### A search for a given longitudinal speed of sound among crystals of the Cu3Au type

Using UPET with PET-OMat-S, candidates from 13 crystals of the Cu3Au type are calculated one by one until the longitudinal speed of sound matches 4.9 km/s within 0.1 km/s.

Before starting, look at the mean nearest-neighbour distance of the candidates, which earlier calculations provide:

| candidate | mean nearest-neighbour distance (Å) |
|---|---|
| ScPd3 | 2.8333 |
| Mg3Hg | 3.1157 |
| FeNi3 | 2.4968 |
| CoPt3 | 2.7452 |
| Co3Mo | 2.5324 |
| Th3Na | 3.5661 |
| Pt3Ru | 2.7780 |
| Ac3La | 3.9310 |
| Pd3Ru | 2.7603 |
| Co3Au | 2.6161 |
| PtRu3 | 2.7159 |
| Mg3Bi | 3.2725 |
| Cu3Ge | 2.6248 |

Among crystals of the Cu3Au type, earlier results show that a larger mean nearest-neighbour distance mostly goes with a lower longitudinal speed of sound. We use this to choose the next candidate.

The search begins with Th3Na, whose longitudinal speed of sound is 2.8 km/s. Too low. A smaller mean nearest-neighbour distance is needed, so ScPd3 (2.8333 Å) is next, giving 4.7 km/s. Taking a straight line through the last two points, the target falls at a mean nearest-neighbour distance of about 2.7562 Å. Nearest among the rest is Pd3Ru at 2.7603 Å, giving 4.9 km/s. The search among the candidates therefore ends with this crystal, whose result lies within the tolerance.